We look for a crystal with an electron affinity of 2.409 eV, within 0.100 eV, among 10 single layers, calculating one candidate after another with PBE+D3 in SIESTA.

The table that follows sets out the mean nearest-neighbour distance for each candidate, taken from earlier calculations.

```
candidate  mean nearest-neighbour distance (Å)
Sb2TeSe2                                 2.801
AlBN2                                    1.549
BiSbTe3                                  3.095
Sb2Se3                                   2.759
BN                                       1.458
Al3BN4                                   1.634
GaS                                      2.368
MgCl2                                    2.535
Sb2S3                                    2.746
Sb2Te3                                   2.957
```

The choice is guided by what earlier results show for single layers: those with a larger mean nearest-neighbour distance mostly also have a larger electron affinity.

We start with Sb2TeSe2, which gives 4.338 eV. To bring the value down, the next choice has a smaller mean nearest-neighbour distance: Al3BN4, at 1.634 Å, giving 2.351 eV. With that result, the search has found its crystal, after two runs.